### Search over biaxial strain in the (001) plane for a chosen minimum direct gap of CaF2 (fluorite)

This entry records a search over biaxial strain in the (001) plane for CaF2 (fluorite). The target is a minimum direct gap of 6.891 eV, within 0.040 eV, and each run is a PBE+D3(BJ) calculation in Quantum ESPRESSO. The geometries come from an earlier relaxation with PBEsol. The available runs cover 0, +1.5, +3 and +4.5 % and nothing in between.

I start at +3 % and get 7.154 eV. That is too high, and one run does not tell me which way to go, so I try +1.5 % next. It gives 7.418 eV. From a straight line through the last two runs I expect the target near +4.5 %, so I go to +4.5 %, the closest available. The result is 6.883 eV. That is close enough, so no further runs were needed.

Below is the full set of runs mentioned above, from first to last.

| strain (%) | minimum direct gap (eV) |
|---|---|
| 3 | 7.154 |
| 1.5 | 7.418 |
| 4.5 | 6.883 |